# On the thickness of a film with (110) faces required for a given density of states near the Fermi level in W (bcc)

The question addressed here is what thickness of a film with (110) faces gives W (bcc) a density of states near the Fermi level of 0.75 states/eV per atom, allowing a deviation of 0.01 states/eV per atom. It is answered by calculations with LDA in FLEUR MaX-R8.1. Structural relaxation was carried out beforehand with PBEsol, and the resulting structures were used without further change. Results can be obtained at 4.5, 6.7, 8.9 and 11.2 Å, but not at intermediate or further settings.

The first run, at 4.5 Å, gives 0.97 states/eV per atom.

The value from the first run, taken at an end of the range, was too high. Since the search cannot go further in that direction, it proceeds to 8.9 Å, where the value is 0.75 states/eV per atom.

The result is within the tolerance, so no further runs are needed. The search required two runs in total.